## Search over biaxial strain in the (110) plane for a target mean nearest-neighbour distance of AlP (zinc blende)

Calculations with PBEsol in GPAW are used to find the biaxial strain in the (110) plane at which the mean nearest-neighbour distance of AlP (zinc blende) comes to 2.370 Å, within 0.002 Å. For this question, results can be obtained at -3, -2, -1 and 0 % only.

A first run was made at -1 %, giving 2.356 Å.

With the value so far being too low, the search is moved towards 0 %, because stretching a crystal usually moves its atoms apart. This run gives 2.371 Å.

This agrees with the target of 2.370 Å within the tolerance. The search is therefore completed, after two runs.